Tuning the volume per atom of CuAg2Sn (P3m1) by pressure

Calculations with r2SCAN, performed in VASP, are used to determine the pressure at which the volume per atom of CuAg2Sn (P3m1) equals 17.37 Å³ to within 0.08 Å³. Calculations are available only at the following settings: 0, 2.5, 5 and 7.5 GPa.

The first run, at 7.5 GPa, gives 16.83 Å³.
The result up to this point is too low. Given that pressure lowers the volume per atom, the setting 2.5 GPa is examined next. It gives 17.61 Å³.
A straight line through the last two results reaches the target at about 4.0 GPa. The nearest available setting, 5 GPa, gives 17.19 Å³.
The search ends without a setting that satisfies the tolerance. Between the neighbouring settings 2.5 GPa and 5 GPa the result passes the target of 17.37 Å³, but neither is close enough. The best available is 5 GPa, at 17.19 Å³. Linear interpolation places the target at about 3.9 GPa.